The mean nearest-neighbour distance of ZrHfO4 (I4_1/a) depends on the strain along [001] under uniaxial stress. Target: 2.0629 Å, tolerance 0.0004 Å. Each run is a PBE calculation in VASP. We can run at -1, -0.5, 0, +0.5 and +1 % and at no other setting.

Start at 0 %. Result: 2.0648 Å.

Above target. We try +0.5 % to learn which way to move. It gives 2.0627 Å.

That meets the target of 2.0629 Å within the tolerance. No further runs are needed.

Between the runs, the interpolated setting for 2.0629 Å is about +0.452 %.